Looking for the biaxial strain in the (010) plane that gives W3MoTe4Se4 (Pmm2) a density of 8.777 g/cm³ (within 0.030 g/cm³). Using PBE+D3(BJ) in VASP. The available settings are -1.5, 0, +1.5 and +3 %. Nothing in between can be run.

First run at 0 %: 9.178 g/cm³. The result is too high. From physics, stretching a crystal usually lowers its density. So the search goes to +3 %. It gives 8.772 g/cm³. The result is within the tolerance. The search is finished after two runs. Interpolation puts exactly 8.777 g/cm³ at roughly +2.96 %.